The objective was a shear modulus of 49 GPa, within 2 GPa, from one of 10 crystals that contain gallium. Candidates were calculated one after another in UPET with PET-MAD-S 1.6.

The mean nearest-neighbour distance of each candidate was already known from earlier calculations and is listed below.

```json
[
  {"candidate": "Al4GaP5", "structure": "I-4", "mean nearest-neighbour distance (Å)": 2.3682},
  {"candidate": "Ga5AsPN3", "structure": "Cm", "mean nearest-neighbour distance (Å)": 2.0495},
  {"candidate": "Al2GaSb2N", "structure": "Cm", "mean nearest-neighbour distance (Å)": 2.1787},
  {"candidate": "Al2Ga3InAs4N2", "structure": "Cm", "mean nearest-neighbour distance (Å)": 2.1345},
  {"candidate": "ScAl4Ga3N8", "structure": "Pm", "mean nearest-neighbour distance (Å)": 1.9109},
  {"candidate": "AlGa4InAs6", "structure": "P3m1", "mean nearest-neighbour distance (Å)": 2.4716},
  {"candidate": "AlGa5As3P3", "structure": "Cm", "mean nearest-neighbour distance (Å)": 2.3865},
  {"candidate": "GaCuTe2", "structure": "R3m", "mean nearest-neighbour distance (Å)": 2.5705},
  {"candidate": "Ga6SbAs3N2", "structure": "Cm", "mean nearest-neighbour distance (Å)": 2.2559},
  {"candidate": "AlGaIn2N4", "structure": "P3m1", "mean nearest-neighbour distance (Å)": 1.9895}
]
```

The choice was guided by earlier results for crystals that contain gallium, among which a larger mean nearest-neighbour distance mostly went with a lower shear modulus. A first calculation for AlGa5As3P3 returned 44 GPa. To bring the value up, a smaller mean nearest-neighbour distance was needed. Al4GaP5, at 2.3682 Å, was calculated and returned 48 GPa. The requirement was met, and no further crystals were examined.